# The electronic permittivity of MgZnO2 (R3m) as a function of biaxial strain in the (0001) plane, and where it meets the target

We want to find the biaxial strain in the (0001) plane at which MgZnO2 (R3m) has an electronic permittivity of 3.86, within 0.01. The runs are done with PBE, using VASP 6.6.1. We should keep in mind that runs can only be made at the following settings: 0, +1, +2 and +3 %.

A first run at 0 % yields 3.83. The first run used a setting at one end of the available range, and its value came out too low. Only settings on one side remain, so the next run uses +1 %. It gives 3.86. With this the target of 3.86 is reached within the tolerance, and the search ends after two runs.